## Biaxial strain in its plane as a control parameter for the minimum direct gap of Sn2TeSe (single layer)

The minimum direct gap of Sn2TeSe (single layer) was calculated with GPAW at the PBEsol level for several values of the biaxial strain in its plane, until a value of 0.64 eV was reached within 0.01 eV. No runs are possible at settings other than -1, 0, +1 and +2 %.

At 0 %, a value of 0.55 eV was obtained. A second run at -1 % was made to determine the direction, since the first value was too low. It yielded 0.46 eV. From a straight line through the two most recent points, the target is expected at about +1.0 %. The run at +1 %, the nearest available setting, yielded 0.64 eV. The deviation from the target of 0.64 eV is smaller than the tolerance, and the search was stopped at this point.